This part records a search among 14 point defects in crystals that contain yttrium for a defect formation energy of 7.39 eV, within 0.40 eV. Each candidate was calculated on its own with PET-OMat-S in UPET.

From earlier calculations I already have the outward shift of the neighbours of every candidate. They are listed here:

\begin{tabular}{lrrr}
\hline
candidate & crystal structure & defect & mean outward shift of neighbours (Å) \\
\hline
YScTa2O8 & P2 & Ta vacancy (site 1 of 2), cell of 23 atoms & 0.363 \\
Y3Sc2Al3O12 & Ia-3d & Y-on-Sc antisite, cell of 80 atoms & 0.106 \\
Y3ScAl4In4N12 & P3m1 & Y-on-In antisite (site 1 of 2), cell of 24 atoms & 0.027 \\
Y2ScInN4 & R3m & Y vacancy (site 1 of 2), cell of 31 atoms & 0.143 \\
YAl6GaIn4N12 & P1 & Ga-on-In antisite (site 1 of 4), cell of 24 atoms & -0.146 \\
YAl2 & cubic Laves & Y vacancy, cell of 23 atoms & -0.010 \\
YB4 & P4/mbm & Y vacancy, cell of 39 atoms & 0.009 \\
YSc2N3 & P-3m1 & Sc vacancy, cell of 23 atoms & 0.147 \\
YSc2Al2InN6 & P1 & In-on-Sc antisite (site 1 of 2), cell of 36 atoms & 0.068 \\
YSc2InN4 & I-4m2 & N vacancy (next to 2 In, 3 Sc and 1 Y), −0.75\% biaxial strain in the (001) plane, cell of 39 atoms & 0.018 \\
YPt3 & Cu3Au type & Pt-on-Y antisite, cell of 32 atoms & -0.065 \\
YAlGa4N6 & Cm & Ga vacancy (site 2 of 2), cell of 35 atoms & 0.119 \\
Y2AlGa2InN6 & P1 & Y vacancy (site 1 of 2), cell of 35 atoms & 0.198 \\
YScO3 & R3c & Y-on-Sc antisite, cell of 30 atoms & 0.099 \\
\hline
\end{tabular}

The choice of candidates follows earlier results for point defects in crystals that contain yttrium: there, those whose outward shift of the neighbours is larger mostly have a defect formation energy that is higher as well.

I started with the Ta vacancy in YScTa2O8, whose defect formation energy came out as 17.34 eV. The result was above the target, so the next run was the Y vacancy in Y2ScInN4, with its smaller outward shift of the neighbours of 0.143 Å. It gave 8.16 eV. A linear estimate from the last two results points to an outward shift of the neighbours of about 0.125 Å. Among those left, the Ga vacancy in YAlGa4N6 with 0.119 Å comes closest, and its result was 7.17 eV. The value is close enough to 7.39 eV, so this crystal is the one I wanted, found after three runs.